The question is which of 13 crystals that contain iodine has a mean nearest-neighbour distance of 3.0566 Å, within 0.0300 Å. The mean nearest-neighbour distance is calculated with PET-OMat-S+D3(BJ) in UPET 0.3.1, one candidate at a time. The candidates and their known mean atomic masses are as follows.

| candidate | mean atomic mass (u) |
|---|---|
| In2IBr (C2/m) | 109.1 |
| Ca2PI (P3m1) | 59.5 |
| Cs2Ag4IBrCl4 (Pm) | 87.2 |
| SnPbI6 (R3) | 135.9 |
| Bi4AsTe4I (C2/m) | 154.8 |
| MgAlSe2I (P2/m) | 67.2 |
| CaCdI4 (C2/m) | 110.0 |
| Cs4ZrHfI12 (R-3m) | 129.1 |
| BaI2 (Pnma) | 130.4 |
| CsNaPb2I6 (P4/mmm) | 133.2 |
| CdI2 (P-3m1) | 122.1 |
| VI2Cl2 (Cmmm) | 75.1 |
| Hg3AsSe3SI (P6_3mc) | 119.2 |

Among crystals that contain iodine, a higher mean atomic mass mostly goes with a larger mean nearest-neighbour distance. Earlier results show this. The search uses it as a guide. First, Hg3AsSe3SI is tried. Its mean nearest-neighbour distance is 2.5467 Å. The result falls short. The search moves to a higher mean atomic mass. The candidate is Bi4AsTe4I, at 154.8 u. The result is 3.0499 Å. The tolerance is met. This crystal is the result of the search.